To find the share of Ni replaced by Co that brings the maximum atomic spin moment of MnNi6Pt (Fm-3m) to 2.94 μB (within 0.04 μB), I ran a series of PW91 calculations with VASP 6.6.1. The crystal structures were relaxed beforehand with PBEsol, not with the method used for these values. For this one, runs can be done at 0, 33.3, 66.7, 83.3 and 100 % and nowhere in between.

A first calculation at 100 % comes out at 2.64 μB. The first run already used the setting at the end of the range, and the value came out too low. That leaves only the settings on one side to try, so the next run was 66.7 %. It gave 2.94 μB. The result is within the tolerance around the target, which ends the search after two runs.